For Pb4SeS3 (Pm-3m), the aim was to find the share of Pb replaced by Sn at which the formation energy reaches -0.48 eV/atom, to within 0.01 eV/atom. The calculations were made with PBE in GPAW 26.7.0. Only the settings 0, 25, 50, 75 and 100 % can be run, and no values in between.

At 100 %, the first calculation gave -0.40 eV/atom. With the extreme setting of the first run giving too high a result, every remaining candidate lay on a single side of it. Of these, 75 % was tried next, and the calculation returned -0.42 eV/atom. Since the last step helped but did not go far enough, I continued to 25 %, which gave -0.49 eV/atom. As this is within the tolerance, no further runs were needed. The search took three runs in total. Between the runs, exactly -0.48 eV/atom would lie at about 32.1 %, by interpolation.